Transverse speed of sound across crystals of space group Imma and the search for a target value

The task is to pick out, from 10 crystals of space group Imma, a crystal whose transverse speed of sound is 1.943 km/s within 0.030 km/s. Each candidate is calculated in turn with PET-OMAD-S, using UPET.

We already have the mean nearest-neighbour distance of each candidate from earlier calculations. I have listed them here:

```
candidate	mean nearest-neighbour distance (Å)
TiSnS4	2.45
ZrSnS4	2.55
Zr4SiC	2.35
Cd2AgCCl	2.41
TaVRe	2.66
HfSnS4	2.54
InRuPb	2.78
ZrNbW	2.85
NbVC2	2.13
TiVMo	2.65
```

Among crystals of space group Imma, a larger mean nearest-neighbour distance has mostly gone with a lower transverse speed of sound in earlier results. That helped decide which candidate to try.

Starting with NbVC2, the result was 4.706 km/s. Since the result is above the target, I moved to a larger mean nearest-neighbour distance and took ZrNbW (2.85 Å), which gave 1.957 km/s. That matches the target of 1.943 km/s within the tolerance, so this is the crystal I was looking for. It took two runs to find it.